For Al2SbP (R3m), we look for the biaxial strain in the (0001) plane that brings the band gap to 0.378 eV, within 0.005 eV. Each setting is calculated with PBE, using CP2K. The calculations are limited to -1.6, -0.8, 0, +0.8 and +1.6 %, and no other settings are possible.

The first run, at 0 %, gives 0.331 eV. The result lies below the target. To find the direction, a second point is calculated at +0.8 %. It gives 0.297 eV.

The linear estimate from the last two runs is about -1.11 %. The nearest setting that can be used is -0.8 %. It gives 0.361 eV. A linear estimate through the two latest runs points to about -1.23 %. Taking the nearest setting, -1.6 %, we obtain 0.388 eV. Settings -1.6 % and -0.8 % are neighbours, and their results bracket 0.378 eV. Neither is close enough. The nearest result comes from -1.6 % (0.388 eV). Linear interpolation puts the target near -1.30 %.